Mean nearest-neighbour distance of Ba2LiScO4 (P4/mmm) as a function of biaxial strain in the (001) plane: locating a target value

The question addressed here is which biaxial strain in the (001) plane gives Ba2LiScO4 (P4/mmm) a mean nearest-neighbour distance of 2.112 Å, to within 0.001 Å. Runs are carried out with PBEsol in VASP. Calculations can be run only at the following settings: -1, -0.5, 0, +0.5 and +1 %.

The first run, at 0 %, gives 2.120 Å.

The value so far is too high. Since stretching a crystal usually moves its atoms apart, the next setting lies on the side this indicates, and −1 % gives 2.112 Å. This falls within tolerance, so the search is complete after two runs.